**Crystals of space group R-3c that contain antimony: selection by density**

The aim was to find which of 9 crystals of space group R-3c that contain antimony had a density of 3.404 g/cm³, within 0.080 g/cm³. The density was calculated with PBE in the unnamed plane-wave code for one candidate at a time.

The candidates are listed below together with their mean atomic mass, which was known in advance.

| candidate | mean atomic mass (u) |
|---|---|
| Na3Sb2 | 62.5 |
| Sb2As3 | 93.7 |
| Sb3As2 | 103.0 |
| Ca2Sb3 | 89.1 |
| Si3Sb2 | 65.6 |
| Zn2Sb3 | 99.2 |
| Sn3Sb2 | 119.9 |
| Sb2Se3 | 96.1 |
| Sn2Sb3 | 120.5 |

Earlier results for crystals of space group R-3c that contain antimony showed that those with a higher mean atomic mass mostly had a higher density, and this guided the choice of candidates.

The first calculation, for Zn2Sb3, yielded 6.443 g/cm³.

Being too high, the result led to the choice of Si3Sb2, a crystal with a lower mean atomic mass of 65.6 u, which yielded 4.254 g/cm³.

As the value exceeded the target, the next candidate was Na3Sb2, whose mean atomic mass was lower at 62.5 u. The result was 3.377 g/cm³.

The value agreed with the target of 3.404 g/cm³, so this crystal was taken as the one sought.